This search looked for the biaxial strain in the (001) plane at which HfN (rock salt) had a density of 13.514 g/cm³, within 0.050 g/cm³. All runs used optB88-vdW in CP2K. Runs could be carried out only at -2.4, -1.2, 0, +1.2 and +2.4 %.

Starting at 0 %, the calculation returned 13.871 g/cm³.

So far the value had been too high. It is established that stretching a crystal usually lowers its density, so +1.2 % was chosen for the next run, and it gave 13.605 g/cm³.

Going further in the same direction, we ran the calculation at +2.4 % and obtained 13.345 g/cm³.

The results for +1.2 % and +2.4 % lay on opposite sides of 13.514 g/cm³, and these two settings are next to each other in the list, so no further setting was left to try. Neither result was within the tolerance. The closest was +1.2 %, giving 13.605 g/cm³, and a straight-line estimate between them came to about +1.6 %.